This section asks which biaxial strain in the (10-10) plane gives Ni (hcp) a maximum zone-centre phonon frequency without LO shift of 295.54 cm⁻¹, within 2.00 cm⁻¹. Each run is a MACE-MPA-0 calculation in MACE. Runs are only possible at the following settings: -3, -2, -1 and 0 %.

The search begins at 0 %, with a result of 283.77 cm⁻¹. With the first run already at an end of the range and its value too low, there was just one direction left to go. Moving that way to -2 % gave 308.91 cm⁻¹. A linear estimate through the two most recent results points to about -0.9 %. At -1 %, the nearest setting available, we get 296.26 cm⁻¹. This meets the tolerance, and the search ends here, having taken three runs in total.